Crystals that contain gallium: search for a given minimum optical phonon frequency

Goal: find among 9 crystals that contain gallium a crystal whose minimum optical phonon frequency is 96 cm⁻¹, within 4 cm⁻¹. Each candidate was calculated separately with SevenNet-l3i5+D3(BJ) in SevenNet.

Earlier calculations had given the bulk modulus for every candidate, as shown in the following table.

```
candidate  structure  bulk modulus (GPa)
ScGa2InO6         R3              167.06
YGaO3            R32              162.82
ScGa2InO6      P-3m1              178.30
AlGaIn2O6      P-6m2              177.50
GaInS3           R3c               69.85
ScGaIn2O6         R3              171.44
GaIn3Se3S         Pm               30.21
GaIn5Se6          Cm               28.90
GaInCu2O4      P-3m1              148.17
```

Among crystals that contain gallium, a higher bulk modulus had mostly gone with a higher minimum optical phonon frequency in earlier results, and we chose candidates accordingly. The search began with GaInCu2O4. Its minimum optical phonon frequency was 45 cm⁻¹. Too low. The next candidate, ScGa2InO6 (P-3m1), had a higher bulk modulus of 178.30 GPa and came out at 94 cm⁻¹. This was the crystal we were looking for, so the search ended after two runs.